**Search over biaxial strain in the (100) plane for the target minimum direct gap of SiS2 (Ibam)**

We looked for the biaxial strain in the (100) plane at which the minimum direct gap of SiS2 (Ibam) comes to 4.16 eV, allowing a tolerance of 0.01 eV. Each run used HSE06@PBE in GPAW. Structures were relaxed with PBE+D3(BJ) first, and the properties were then calculated on those fixed structures with a different method. Calculations are available only at the following settings: -2.4, -1.2, 0, +1.2 and +2.4 %.

The first run, at −1.2 %, gives 4.07 eV.

The value is below the target. With only one point the direction is not yet known, so we tried +1.2 % next and got 4.18 eV.

The target lies between the results at −1.2 % and +1.2 %, so the next run is at 0 %, between the two. It gives 4.13 eV.

Here the available settings are simply too coarse. The target of 4.16 eV falls between neighbouring settings 0 % and +1.2 %, and neither result is within the tolerance. Interpolating in a straight line gives about +0.7 %. The closest actual result is 4.18 eV, for +1.2 %.